Finding a crystal with a chosen longitudinal speed of sound among crystals of space group Fm-3m

Using PBEsol calculations in VASP 6.6.1, one crystal at a time, we look among 13 crystals of space group Fm-3m for a longitudinal speed of sound of 4.212 km/s, within 0.200 km/s.

The volume per atom of every candidate is already known from earlier calculations, and the values are collected in the following table.

| candidate | volume per atom (Å³) |
|---|---|
| Ba2TiPbO6 | 14.073 |
| Ta3V | 16.583 |
| Cu7W | 12.124 |
| BaSrHf2O6 | 14.050 |
| Cs2PtF6 | 20.035 |
| Ba2TiMnO6 | 12.027 |
| Sr2TiPbO6 | 13.360 |
| Cs2NiF6 | 19.103 |
| Cs2PdF6 | 19.853 |
| K2NaAlF6 | 13.374 |
| Ba2SrSO6 | 13.462 |
| Cr3W | 12.359 |
| TaNbIr6 | 14.646 |

For crystals of space group Fm-3m, earlier results indicate that volume per atom and longitudinal speed of sound mostly run against each other. A larger volume per atom tends to mean a smaller value of longitudinal speed of sound, and we let this steer the search. The first candidate is Cs2PtF6, and its longitudinal speed of sound comes out as 2.255 km/s. Since the result is too low, we choose TaNbIr6, whose volume per atom of 14.646 Å³ is smaller. The calculation gives 5.714 km/s. A linear estimate from the last two points places the target at a volume per atom of roughly 16.986 Å³. We therefore take Ta3V (16.583 Å³), the nearest of those left, and obtain 4.323 km/s. The result meets the condition, so this is the crystal sought, found after three runs.